For TaNb3P4 (C2), the biaxial strain in the (001) plane is varied until the strain normal to the plane equals 1.44 % within 0.10 %. Each run is a PET-OMat-S calculation in UPET. The set of permitted settings is -3, -1.5, +1.5 and +3 %. Runs outside this set are not possible.

The search starts at +3 %, which gives -1.32 %. The current value is too low. Since a crystal that is stretched in a plane usually gets thinner across it, the next run uses +1.5 %. It gives -0.64 %. A straight line through the last two runs reaches the target at about -3.1 %. The nearest available setting is -3 %, which gives 1.43 %. The target of 1.44 % is met within tolerance, and the search stops here.